The aim is to find the biaxial strain in the (0001) plane at which Al3Pt2 (P-3m1) has a maximum zone-centre phonon frequency without LO shift of 444.0 cm⁻¹, within 2.0 cm⁻¹. The runs use MEAM in LAMMPS. Runs can be made at -2.4, -1.6, -0.8 and 0 % only.

The first run is made at -0.8 %. The result is 448.9 cm⁻¹. The value is above the target. The direction is not yet known, so a second run follows at -1.6 %. The result is 439.7 cm⁻¹. No available setting met the tolerance. The target of 444.0 cm⁻¹ lies between the results for -1.6 % and -0.8 %, but neither is close enough. The closer result came from -1.6 %, with 439.7 cm⁻¹. A straight line between the two results reaches 444.0 cm⁻¹ at about -1.23 %.